We seek the biaxial strain in the (0001) plane at which Ge7Sn (P3m1) has a density of 5.005 g/cm³, to within 0.010 g/cm³, and we use GFN1-xTB in tblite 0.8.0 to find it. The setting must come from the list 0, +1, +2 and +3 %, as these are the only values at which a run is possible.

At 0 %, the starting point, the calculation yields 5.161 g/cm³. The value so far is too high. Since stretching a crystal usually lowers its density, the next run moves to +2 %, which gives 5.037 g/cm³. The direction is correct, yet the step falls short. The next run, at +3 %, lies further on and yields 4.966 g/cm³. No available setting meets the target of 5.005 g/cm³. It lies between the results for the neighbouring settings +2 % and +3 %, but both miss the tolerance. The search reports +2 % as the closest, with 5.037 g/cm³, and a linear interpolation places the target at about +2.5 %.

For reference, the next table gathers all of these runs in the sequence in which they were performed.

```
strain (%)	density (g/cm³)
0	5.161
2	5.037
3	4.966
```